Question: which of these 11 point defects in crystals that contain nitrogen reaches a defect formation energy of 9.40 eV, within 0.10 eV? We answer it with PBEsol in the unnamed code, one candidate per run.

Here is the outward shift of the neighbours for each candidate, taken from earlier calculations.

```
candidate   crystal structure                                               defect  mean outward shift of neighbours (Å)
Sc5InN6                  P2/m    In-on-Sc antisite (site 2 of 3), cell of 24 atoms                                 0.057
In5As2P2N                 R3m    In-on-As antisite (site 2 of 2), cell of 30 atoms                                 0.113
Ti4NbN5                  R-3m    Nb-on-Ti antisite (site 2 of 2), cell of 40 atoms                                 0.041
Ti6CN5                   C2/m   Ti vacancy (next to 2 C and 4 N), cell of 23 atoms                                 0.060
AlGa2N3                  Imm2                         Al vacancy, cell of 29 atoms                                 0.214
Zr4CrN5                  Immm           Zr vacancy (site 2 of 2), cell of 29 atoms                                 0.072
AlGaAsN                  P3m1                          N vacancy, cell of 35 atoms                                -0.155
SiGe5N8                    Pm            N vacancy (site 2 of 8), cell of 27 atoms                                -0.086
Nb2W2CN3                   Pm            N vacancy (site 3 of 3), cell of 23 atoms                                 0.000
Ta3Nb3C2N4                 Cm  C vacancy (next to 2 Nb and 4 Ta), cell of 35 atoms                                 0.016
NbMoN2                  P-6m2                  Mo-on-Nb antisite, cell of 48 atoms                                -0.027
```

For point defects in crystals that contain nitrogen, earlier results show that a larger outward shift of the neighbours mostly goes with a higher defect formation energy. We use this to pick the next candidate.

The first candidate is the N vacancy in AlGaAsN. The calculation gives 1.23 eV. The result is too low. Next comes a crystal with a larger outward shift of the neighbours. We take the Al vacancy in AlGa2N3 (0.214 Å) and get 9.37 eV. This value is close enough to 9.40 eV. We have found our crystal.